Question: at what biaxial strain in the (001) plane does the volume per atom of ZrHfO4 (P-4m2) reach 11.13 Å³, within 0.01 Å³? I answered this with WC calculations in Quantum ESPRESSO. The setting can only take the values 0, +0.5, +1 and +1.5 %.

A first run at +1.5 % yields 11.30 Å³.

The value so far is too high. Since stretching a crystal usually gives it more volume, the next setting to try is +1 %, which gives 11.21 Å³.

Fitting a line through the last two results puts the target near +0.56 %. I ran the nearest setting, +0.5 %: 11.12 Å³.

That is close enough to 11.13 Å³ to be within the tolerance, so no further runs are needed.